This record asks which of 9 crystals that contain arsenic has an elastic constant C12 of 51.53 GPa, to within 1.00 GPa. The elastic constant C12 is calculated for one candidate at a time with PBE+D3(BJ) in VASP. Earlier calculations give the following values of mean nearest-neighbour distance for the candidates:

| candidate | structure | mean nearest-neighbour distance (Å) |
|---|---|---|
| LiAsNF | R3m | 1.8902 |
| AlAs | wurtzite | 2.4525 |
| ScAsTe2Se | R3m | 2.7774 |
| As2Te2ICl | P3m1 | 2.8225 |
| MoAsF | R3m | 2.3093 |
| As2Te2Se | R3m | 2.7818 |
| Al2SbAs | P-4m2 | 2.5291 |
| SbAsTeSe2 | R3m | 2.7794 |
| InAs | zinc blende | 2.6474 |

Among crystals that contain arsenic, a larger mean nearest-neighbour distance has mostly gone with a lower elastic constant C12 in earlier results. The search used this as a guide.

As2Te2ICl is calculated first and gives 21.80 GPa. With the result too low, the next choice is AlAs, which has a smaller mean nearest-neighbour distance (2.4525 Å). The calculation gives 51.38 GPa. This crystal meets the target within the tolerance, and the search finished after two runs.